The aim here is to find the biaxial strain in the (11-20) plane at which Al2GaP3 (P3m1) attains a band gap of 1.258 eV, to within 0.010 eV. The answer comes from calculations with LDA, run in CP2K 2026.2. Before these calculations, the structures were relaxed with a different method, PBEsol. Calculations are available only at the following settings: -1.5, -1, -0.5 and 0 %.

The search begins at 0 %, where the result is 1.466 eV.

With the extreme setting of the first run giving too high a result, every remaining candidate lay on a single side of it. Of these, -0.5 % was tried next, and the calculation returned 1.414 eV.

Since the value is approaching the target but has not reached it, the following run is at -1.5 %. It returns 1.260 eV.

This meets the target within the tolerance, and three runs were needed in all.